Among 11 crystals that contain cadmium, find one with a band gap of 1.62 eV (tolerance 0.10 eV). Calculations: r2SCAN in GPAW, one candidate per run. Relaxation was done separately, with PBEsol. Candidates and their known mean atomic mass:

\begin{tabular}{lrr}
\hline
candidate & structure & mean atomic mass (u) \\
\hline
CdTe & rock salt & 120 \\
MgZnCd2Se4 & Amm2 & 79 \\
CdNi3C & Pm-3m & 60 \\
ZnCdTe2 & R3m & 108 \\
HgCdSe2 & P3m1 & 118 \\
LiCdF3 & cubic perovskite & 35 \\
CdSnPbTe3 & Cm & 137 \\
Cd4HgTe5 & Imm2 & 129 \\
MgCd2SeS2 & P3m1 & 65 \\
CdF2 & fluorite & 50 \\
Mg2ZnCdO4 & P4/mmm & 36 \\
\hline
\end{tabular}

For crystals that contain cadmium, previous calculations show mean atomic mass and band gap mostly moving in opposite directions: a higher mean atomic mass, a smaller band gap. The choice follows from that.

1. First candidate Cd4HgTe5, result 0.87 eV.
2. As the value fell short of the target, ZnCdTe2, whose mean atomic mass is lower at 108 u, was calculated next and gave 1.31 eV.
3. Too low. A lower mean atomic mass should help, so the next candidate is MgZnCd2Se4, with a mean atomic mass of 79 u. It gives 1.60 eV.

This crystal fits, so the search stops.